Which of 13 crystals of space group P-43m that contain arsenic has a Young's modulus of 225 GPa, within 7 GPa? We calculate the Young's modulus for one candidate at a time with PET-OMAD-S in UPET 0.3.1.

For each candidate the mean nearest-neighbour distance is already known from previous calculations, as shown below.

| candidate | mean nearest-neighbour distance (Å) |
|---|---|
| In4SbAs3 | 2.6713 |
| Al4As3N | 2.1631 |
| Mg4Ag4Sb3As | 2.7533 |
| Ga3BAs4 | 2.2546 |
| Al4As3P | 2.4145 |
| B4AsN3 | 1.6890 |
| Li4Mg4Bi3As | 2.7887 |
| Ga3InAs4 | 2.4858 |
| Cu3AsSe4 | 2.3736 |
| Li4Zn3CdAs4 | 2.5584 |
| Ga4AsP3 | 2.3715 |
| In4As3N | 2.3857 |
| B4Sb3As | 2.1687 |

Earlier results for crystals of space group P-43m that contain arsenic suggest a rule. Those with a larger mean nearest-neighbour distance mostly show a lower Young's modulus, and this steers the choice.

We start with In4SbAs3 and obtain a Young's modulus of 64 GPa. We need a higher value and therefore a smaller mean nearest-neighbour distance. The next candidate, Ga3BAs4 (2.2546 Å), yields 107 GPa. Since the value is below the target, the next choice is Al4As3N, whose mean nearest-neighbour distance is smaller at 2.1631 Å. The result is 113 GPa. The result falls short of the target. We pick a crystal with a smaller mean nearest-neighbour distance, B4AsN3 at 1.6890 Å, and obtain 491 GPa. The earlier results narrow the wanted mean nearest-neighbour distance to the range from 1.6890 Å to 2.1631 Å. None of the candidates not yet computed lies inside it, so the search stops here. The result closest to 225 GPa was that of Al4As3N, 113 GPa.